We are looking for a crystal among 11 gallium-doped crystals that contain carbon with a substitution energy of −0.363 eV, give or take 0.080 eV. Each candidate is calculated in turn with PET-MAD-S 1.6 in UPET. From previous calculations, we already know the change in volume per atom of every candidate. They are listed below.

| candidate | crystal structure | defect | change in volume (%) |
|---|---|---|---|
| Hf2SnC | P6_3/mmc | Ga-doped, cell of 32 atoms | −0.93 |
| WSiC2 | P3m1 | Ga-doped, cell of 48 atoms | 0.98 |
| SnC | P6_3mc | Ga-doped, cell of 32 atoms | −1.19 |
| TiTaAlC | P-3m1 | Ga-doped, cell of 32 atoms | −0.28 |
| Si3Ge3SnC | Pmm2 | Ga-doped, cell of 32 atoms | −1.90 |
| Si6GeC | R3 | Ga-doped, cell of 32 atoms | −0.06 |
| SiSnC2 | I-42d | Ga-doped, cell of 32 atoms | −1.31 |
| Si2Ge3C | Cm | Ga-doped, cell of 36 atoms | −0.21 |
| Si2GeC | R3m | Ga-doped, cell of 28 atoms | 0.53 |
| HfTa2AlC2 | P-6m2 | Ga-doped, cell of 36 atoms | −0.12 |
| Si2PbC3 | P3m1 | Ga-doped, cell of 36 atoms | 1.09 |

Among gallium-doped crystals that contain carbon, a larger change in volume per atom has mostly gone together with a higher substitution energy in earlier results, which helps guide the choice here.

We start with Ga-doped Hf2SnC, which gives −0.066 eV.

Too high, so the next candidate should have a smaller change in volume per atom. We take Ga-doped SiSnC2 (−1.31 %) and get −0.426 eV.

So this crystal matches within the tolerance, and the search stops here.